Among 9 crystals of four elements, one with a formation energy of −0.91 eV/atom is wanted. Results within 0.08 eV/atom count as a match. The formation energy comes from AM05 calculations in SIESTA, done for one candidate after another. Each candidate has a known mean atomic mass. These values are given below.

| candidate | structure | mean atomic mass (u) |
|---|---|---|
| Al6GaSbAs6 | Cm | 57 |
| AlGa3Bi3P | Cm | 112 |
| Li2TaSbO6 | R-3 | 41 |
| Ti3Nb3Si2C4 | P3m1 | 44 |
| SrCaSn2Se6 | Imm2 | 84 |
| Ba2LaTaO6 | Fm-3m | 69 |
| NaTiAgO3 | C2/c | 38 |
| GaIn3Bi3As | Pmm2 | 140 |
| Ag4SiGeS6 | P1 | 60 |

The choice of candidate follows earlier results. For crystals of four elements, the mean atomic mass and the formation energy mostly rise together. The search begins with Ba2LaTaO6. Its formation energy is −3.15 eV/atom. Since the value is too low, the search moves to a higher mean atomic mass. The next candidate is GaIn3Bi3As, with 140 u. It gives 0.00 eV/atom. A linear estimate from the last two results gives a mean atomic mass of about 119 u. The closest remaining candidate is AlGa3Bi3P, at 112 u. Its result is −0.01 eV/atom. The value lies above the target. A crystal with a lower mean atomic mass is therefore next. This is SrCaSn2Se6, at 84 u. The result is −0.91 eV/atom. SrCaSn2Se6 gives −0.91 eV/atom, which is close enough to −0.91 eV/atom. The whole search used four runs.